The question is which of 12 crystals of space group P3m1 has a longitudinal speed of sound of 3.9 km/s, within 0.1 km/s. The longitudinal speed of sound is calculated for one candidate at a time with PBE in GPAW 26.7.0.

The volume per atom of each candidate is known from earlier calculations and is listed below.

```
candidate    volume per atom (Å³)
In2AsP                       27.8
ScGaN2                       13.3
MgCd3Te2Se2                  32.3
Li3LaAsP                     18.7
LiGaSeS                      18.3
ZnCdHgS3                     24.3
AlGa2As3                     23.8
ScAlAs2                      26.2
SiGe                         22.1
ZrWC                         14.4
GaInSbAs                     29.7
Ga3As2P                      23.0
```

For crystals of space group P3m1, earlier results suggest that a larger volume per atom mostly goes with a lower longitudinal speed of sound, and the choice of candidates follows this.

I start with LiGaSeS, which gives 4.4 km/s. The result is above the target. I turn to a crystal with a larger volume per atom, SiGe (22.1 Å³), which gives 6.2 km/s. The result for SiGe moved away from the target, against the rule of thumb, so volume per atom is not all that matters. The search continues. Since the value is too high, a larger volume per atom is needed. MgCd3Te2Se2 has 32.3 Å³ and gives 3.4 km/s. A straight line through the last two results puts the target at a volume per atom of about 30.5 Å³. Of those left, GaInSbAs comes nearest (29.7 Å³). It gives 3.9 km/s. So this is the crystal that fits the target of 3.9 km/s. The search ends after four runs.